# Steering Ba4As2O (I4/mmm) towards a target volume per atom through the biaxial strain in the (100) plane

At what biaxial strain in the (100) plane does the volume per atom of Ba4As2O (I4/mmm) reach 34.4 Å³, to within 0.1 Å³? Calculations with SevenNet-l3i5 in SevenNet answer the question. Any answer has to come from a short list, since runs are available at 0, +0.8, +1.6 and +2.4 % and nowhere in between.

At +2.4 %, the starting point, the result is 35.1 Å³. At this point the value is too high. It is well established that stretching a crystal usually gives it more volume, so +1.6 % is the sensible next step. It gives 34.7 Å³.

A linear estimate from the last two runs points to roughly +1.00 %, so the next run is at +0.8 %, the nearest available, giving 34.4 Å³. That is within the tolerance, so the search stops here.

For reference, all the runs are gathered in the table that follows, in the order they were made.

| strain (%) | volume per atom (Å³) |
|---|---|
| 2.4 | 35.1 |
| 1.6 | 34.7 |
| 0.8 | 34.4 |